We have 12 crystals of four elements, and we want the one whose effective hole mass comes to 0.305 mₑ, give or take 0.020 mₑ. Each candidate gets its own HISS calculation in the unnamed plane-wave code.

From earlier calculations, we already know the band gap of each candidate:

```
candidate	structure	band gap (eV)
Y2TaN3O	Immm	1.8
AlB3As2P2	Fmm2	1.6
MgGaInSe4	R3m	0.8
Zn2SiSnO6	R3	5.5
In6SbAs4P	P3m1	0.4
ZnInCuSe3	Cm	1.5
Al2GaIn2N5	R3m	2.7
Al3BAs2P2	Fmm2	1.9
MgBeGe2As4	I-4	1.7
Al2GaIn2Sb5	R3m	0.9
Cd2Ge2As3P	C2	1.2
Y2Sc2InN5	C2/m	2.3
```

Earlier results give a useful rule for crystals of four elements: where the band gap is larger, the effective hole mass is mostly larger as well. We let this guide the choice.

The first candidate is AlB3As2P2, which gives 0.253 mₑ. As the result falls short of the target, MgBeGe2As4, with a larger band gap of 1.7 eV, is calculated next and gives 0.222 mₑ. With MgBeGe2As4 we actually got further from the target, which the rule of thumb didn't predict. Clearly the band gap doesn't decide everything. With the value below the target, Y2TaN3O is tried next for its larger band gap of 1.8 eV. The result is 0.324 mₑ. This is the one, so we stop the search here.